Which of 13 films with (11-20) faces has a surface energy of 0.67 J/m², within 0.08 J/m²? We compute the surface energy one candidate at a time with PET-OMAD-S in UPET 0.3.1. Below are the mean nearest-neighbour distances of the candidates, as found in earlier calculations.

| candidate | crystal structure | film | mean nearest-neighbour distance (Å) |
|---|---|---|---|
| Sc2CuGeN4(11-20) | P-6m2 | 6.8 Å | 1.9031 |
| B2PN(11-20) | P3m1 | 8.7 Å | 1.6299 |
| SrPbCl4(11-20) | R-3m | 10.0 Å | 2.8240 |
| CdSnAs2(11-20) | R-3m | 6.0 Å | 2.6917 |
| ZnCd4Te5(11-20) | R3m | 6.8 Å | 2.7194 |
| InCuAg2(11-20) | P3m1 | 4.5 Å | 2.6077 |
| MgHg2SeS2(11-20) | P3m1 | 8.4 Å | 2.4695 |
| SnPbSe2(11-20) | R-3m | 4.3 Å | 2.7551 |
| GeSnPbC(11-20) | R3m | 8.1 Å | 2.2997 |
| MgO(11-20) | P6_3/mmc | 3.5 Å | 1.9725 |
| AlGa2Sb2As(11-20) | P3m1 | 4.2 Å | 2.5132 |
| Nb4PC2S(11-20) | P-6m2 | 6.6 Å | 2.2224 |
| BN(11-20) | wurtzite | 7.7 Å | 1.4946 |

For films with (11-20) faces, earlier results mostly pair a larger mean nearest-neighbour distance with a lower surface energy, and this guides the search. We start with SrPbCl4(11-20), which gives 0.21 J/m². Too low. Next is AlGa2Sb2As(11-20), with the smaller mean nearest-neighbour distance of 2.5132 Å, giving 0.48 J/m². A linear estimate from the last two results points to a mean nearest-neighbour distance near 2.2945 Å, so we take GeSnPbC(11-20) (2.2997 Å), the nearest remaining, and get 0.67 J/m². The result is within tolerance, so this is the crystal sought, and the search ends after three runs.